At which share of Rh replaced by Pd does the lattice parameter a of NbRh3 (Cu3Au type) reach 3.8809 Å, within 0.0006 Å? Calculations with r2SCAN in VASP 6.6.1 answer this. Calculations are available only at 0, 4.17, 8.33 and 16.67 %.

A first calculation at 8.33 % yields 3.8748 Å. The value is too low. With only one run, the direction is unclear. A run at 16.67 % gives 3.8806 Å. This is within the tolerance, and the search ended.